There are 9 crystals of space group P4/mmm to choose from. We want one whose density is 7.5 g/cm³, within 0.2 g/cm³, and we calculate one candidate at a time with LDA in SIESTA 5.4.2. The mean atomic mass of every candidate is known beforehand and is shown below.

```
candidate   mean atomic mass (u)
Ca2NbSnO6                   38.8
ZrHfSn2O6                   60.3
Ni4CuAgSn2                  80.5
SrHfBiSb5                  135.5
Sr2TiNbO6                   41.2
Pd4SiGe                     87.7
GeSnSe2                     87.3
Al6Co5Rh                    46.6
Li5ScTeN2                   26.1
```

A trend from earlier results guides the choice. Among crystals of space group P4/mmm, those whose mean atomic mass is higher mostly have a density that is higher.

The search opens with Li5ScTeN2, whose density turns out to be 2.9 g/cm³.

The result falls short of the target. So we look for a higher mean atomic mass and take Pd4SiGe, with 87.7 u. Its result is 9.5 g/cm³.

The last two results define a straight line. It reaches the target at a mean atomic mass of roughly 69.0 u, so we take ZrHfSn2O6, with 60.3 u. The result is 7.4 g/cm³.

This is within the tolerance of the target, so this crystal is the one we were looking for.